Finding the strain along [100] under uniaxial stress that gives Zr2TiSiO8 (Cmmm) a chosen effective electron mass

At which strain along [100] under uniaxial stress does the effective electron mass of Zr2TiSiO8 (Cmmm) reach 1.54 mₑ, within 0.01 mₑ? Calculations with PBEsol in CP2K answer this. The calculations start from structures that had been relaxed beforehand with PBE. For this question the available settings are -3, -2, -1 and 0 %. No other values can be computed.

The result of the first run, at 0 %, is 1.40 mₑ.

The first run used a setting at one end of the available range, and its result was too low. Only settings on one side of it remain, so the next run uses -1 %, which gives 1.47 mₑ.

The last two results, joined by a straight line, reach the target at about -2.0 %. A run at -2 %, the nearest setting, gives 1.54 mₑ.

This meets the target of 1.54 mₑ within the tolerance, and no further runs are needed.